Finding a crystal with a chosen volume per atom among crystals of space group P-3m1

We search 11 crystals of space group P-3m1 for a volume per atom of 21.3 Å³, allowing 0.6 Å³ either way. One candidate at a time, the volume per atom is calculated with SevenNet-0 in SevenNet 0.13.0. The following table gives the known mean atomic mass for every candidate.

```
candidate,mean atomic mass (u)
Al2Co,38
Al5InN6,28
Mg2ZnO3,27
Cs2LiFeF6,44
Ru3Mo2,99
Ti2NbC3,37
Rb2PtC2,78
Sr3SeO2,62
Mn3Co2Ni,57
ScGaAu2S4,80
Sr2ZrHfS6,64
```

For crystals of space group P-3m1, earlier results point to a simple trend: the mean atomic mass and the volume per atom tend to rise together, so a higher mean atomic mass mostly means a larger volume per atom. That trend guides our choice. We begin with Al2Co, which gives 13.7 Å³. Too low. The next candidate should have a higher mean atomic mass, so we pick Sr2ZrHfS6, with 64 u, and get 25.5 Å³. A linear estimate from the last two results suggests a mean atomic mass of roughly 55 u. Mn3Co2Ni, with 57 u, is the nearest candidate left, and its result is 12.4 Å³. From a straight line through the previous two results, the target should sit at a mean atomic mass near 62 u. The best match left is Sr3SeO2, whose mean atomic mass is 62 u, and it gives 21.6 Å³. This crystal matches the target of 21.3 Å³, so the search ends after four runs.